**Which of the crystals that contain gallium reaches the wanted minimum direct gap**

The question here is which of 12 crystals that contain gallium has a minimum direct gap of 1.10 eV, within 0.10 eV. The minimum direct gap was calculated with PBEsol in FLEUR, for one candidate at a time.

The mean atomic mass of every candidate is known in advance and is listed below.

```json
[
  {"candidate": "Sc5GaN6", "structure": "P2/m", "mean atomic mass (u)": 31.55},
  {"candidate": "LuAlGa2O6", "structure": "R3", "mean atomic mass (u)": 43.74},
  {"candidate": "AlGaB2N4", "structure": "Amm2", "mean atomic mass (u)": 21.79},
  {"candidate": "AlGa2InO6", "structure": "P-3m1", "mean atomic mass (u)": 37.72},
  {"candidate": "Al3GaO6", "structure": "R3", "mean atomic mass (u)": 24.67},
  {"candidate": "Sc2GaBiN4", "structure": "C2/m", "mean atomic mass (u)": 53.08},
  {"candidate": "AlGaInSb3", "structure": "Imm2", "mean atomic mass (u)": 96.13},
  {"candidate": "ScGaIn4N6", "structure": "C2/m", "mean atomic mass (u)": 54.83},
  {"candidate": "YGaN2", "structure": "P3m1", "mean atomic mass (u)": 46.66},
  {"candidate": "ScGa2InO6", "structure": "R3", "mean atomic mass (u)": 39.52},
  {"candidate": "ZnGa2Se4", "structure": "I-4", "mean atomic mass (u)": 74.39},
  {"candidate": "GaIn3P4", "structure": "P-43m", "mean atomic mass (u)": 67.26}
]
```

Among crystals that contain gallium, a higher mean atomic mass mostly goes with a smaller minimum direct gap, according to earlier results. This guides which candidate to try next. The search begins with AlGa2InO6. Its minimum direct gap is 2.22 eV. This is above the target, so we turned to ScGaIn4N6, whose mean atomic mass of 54.83 u is higher. Its result is 0.48 eV. From the last two results, a straight line suggests a mean atomic mass of about 48.73 u. The nearest candidate still available is YGaN2, with 46.66 u, and its result is 1.14 eV. This crystal is the one we were looking for, and the search ends here.